Which of 12 crystals that contain antimony has a minimum direct gap of 1.71 eV, to within 0.06 eV? To answer this, the minimum direct gap is calculated for one candidate at a time, with mBJ in VASP 6.6.1. The calculations use structures that had previously been relaxed with r2SCAN. The candidates, with their known mean atomic mass, are listed in the following table.

```
candidate,mean atomic mass (u)
AlGa2InSb4 (R3m),96.04
Li7SbO6 (R3),19.02
AlIn2Sb3 (Imm2),103.65
AlGa2In3Sb6 (C222),103.45
InSb (wurtzite),118.29
GaSb (zinc blende),95.74
In2SbP (P-4m2),95.59
Al2Ga2Sb3As (R3m),79.20
LaSc2SbO6 (R32),44.66
ScNiSb (half-Heusler),75.14
InCdSbS (R3m),95.26
AgHgSbS3 (Cc),87.73
```

Within crystals that contain antimony, earlier calculations suggest that a higher mean atomic mass usually comes with a smaller minimum direct gap. That tendency guides which candidate is tried next.

1. The search begins with InCdSbS, for which the calculation gives 0.61 eV.
2. That is too low, so the next candidate is a crystal with a lower mean atomic mass: ScNiSb, whose mean atomic mass is 75.14 u. It gives 1.16 eV.
3. From the last two results, a straight line suggests a mean atomic mass of about 55.02 u. The remaining candidate closest to this is LaSc2SbO6 (44.66 u), giving 1.64 eV.
4. Since the value falls short of the target, the next candidate should have a lower mean atomic mass. This is Li7SbO6, at 19.02 u, which yields 5.82 eV.

At this point the search stops. To fit, a crystal would need a mean atomic mass somewhere between 19.02 u and 44.66 u, as the rule behind the search and the values obtained so far suggest. None of the untried candidates has a mean atomic mass in that interval. The nearest value was 1.64 eV, for LaSc2SbO6.